At which strain along [1-100] under uniaxial stress does the transverse strain of CuAuSn2 (P-3m1) reach −0.61 %, within 0.06 %? We answer this with PBE calculations in GPAW 26.7.0. Only the settings -1.5, -0.75, +0.75 and +1.5 % are available for runs.

Start with +0.75 %: the result is −0.31 %. The current value is too high. Since a crystal that is stretched in one direction usually shrinks across it, we choose +1.5 %, and the result is −0.60 %. This is within the tolerance, so the search stops here.